The question was which biaxial strain in its plane brings the minimum direct gap of HfSeS (single layer) to 0.88 eV, give or take 0.01 eV. I answered it with LDA runs in FLEUR. All crystal structures come from an earlier relaxation with r2SCAN. Keep in mind that the settings are limited to 0, +0.8, +1.6 and +2.4 %.

The first run, at +0.8 %, gave 0.79 eV. That was below the target, and one run can't show the direction. A second run at 0 % gave 0.69 eV. A linear estimate from the last two runs puts the target near +1.52 %. I used +1.6 %, the closest setting available. The result was 0.89 eV. This lies within the tolerance of the target. The search took three runs.